**Locating a required electron affinity among films with (11-20) faces that contain phosphorus**

Which of these 9 films with (11-20) faces that contain phosphorus reaches an electron affinity of 4.442 eV, within 0.030 eV? Candidates are calculated singly with PBE+D3(BJ) in GPAW 26.7.0. Before these calculations, the crystal structures were relaxed with PBE.

Start from band gap, known for each candidate from earlier calculations.

\begin{tabular}{lrrr}
\hline
candidate & crystal structure & film & band gap (eV) \\
\hline
In3As2P(11-20) & P3m1 & 8.6 Å & 1.01 \\
Al2PN(11-20) & P3m1 & 7.0 Å & 1.53 \\
Cd2Si2As3P(11-20) & – & 8 Å, P at the surface & 0.40 \\
Al3As2P(11-20) & P3m1 & 8.0 Å & 1.23 \\
In2PN(11-20) & P3m1 & 7.8 Å & 0.66 \\
Ga2PN(11-20) & R3m & 5.3 Å & 0.67 \\
GaInSbP(11-20) & P3m1 & 6.4 Å & 0.36 \\
GaAlP2(11-20) & P3m1 & 7.8 Å & 1.81 \\
Li4CdP2(11-20) & R-3m & 4.4 Å & 1.35 \\
\hline
\end{tabular}

For films with (11-20) faces that contain phosphorus, earlier results show that those with a larger band gap mostly have a smaller electron affinity, so the choice follows band gap.

Candidate 1 is Li4CdP2(11-20), which gives 2.435 eV. This is too low, so a crystal with a smaller band gap comes next: GaInSbP(11-20), with a band gap of 0.36 eV. It gives 4.426 eV. Its value matches 4.442 eV within the tolerance, so this is the crystal looked for.